Steering the lattice parameter a of RbTiCuN2 (P-4m2) with the share of N replaced by P

This search looks for the share of N replaced by P that gives RbTiCuN2 (P-4m2) a lattice parameter a of 3.730 Å, within 0.020 Å. Each run is a calculation with PBEsol in VASP. The calculations could be run only at 0, 25, 50 and 100 %.

We start at 100 %. The result is 4.012 Å. The first run sat at one end of the range of settings, and its result came out too high. That leaves settings on one side only. The next run, at 50 %, gives 3.740 Å. This result is close enough to the target of 3.730 Å. The search is over after two runs.